## Tuning the volume per atom of YMgAuPb (F-43m) by biaxial strain in the (001) plane

Target: volume per atom of YMgAuPb (F-43m) equal to 24.0 Å³ ± 0.1 Å³, varying the biaxial strain in the (001) plane. Method: PBE, run in GPAW. Only the settings -1, 0, +1 and +2 % can be computed.

The search begins at 0 %, where the value obtained is 23.6 Å³. It is known that stretching a crystal usually gives it more volume. With the present value too low, the next run uses +2 % and gives 24.0 Å³. The deviation from 24.0 Å³ is within the tolerance. The search is complete after two runs.